This search targets a mean nearest-neighbour distance of 2.13 Å, within 0.03 Å, among 9 crystals that contain titanium. Each candidate is calculated separately with LDA in Quantum ESPRESSO.

The table lists each candidate with its known mean atomic mass.

```
candidate	mean atomic mass (u)
CaTiO3 (cubic perovskite)	27.19
HfTi3N4 (Cmmm)	47.26
TiNbN2 (P4/mmm)	42.20
Ti3Cr3S (Cm)	47.38
KLaTi2O6 (Fm-3m)	36.97
TiNbO4 (Cm)	34.13
Ti2Se (CdI2 type)	58.23
TiAgIrRu (P3m1)	112.26
TiO2 (Pnma)	26.62
```

The choice of the next candidate follows a trend seen in earlier results for crystals that contain titanium: a higher mean atomic mass mostly accompanies a larger mean nearest-neighbour distance.

The first candidate is Ti2Se, with a mean nearest-neighbour distance of 2.54 Å. To lower the result, the search moves to a lower mean atomic mass with TiO2 (26.62 u), which gives 1.81 Å. From a straight line through the latest two points, the target corresponds to a mean atomic mass of about 40.48 u. We calculate TiNbN2 (42.20 u), the closest match, and obtain 2.13 Å. After three runs, this crystal is identified as the one sought.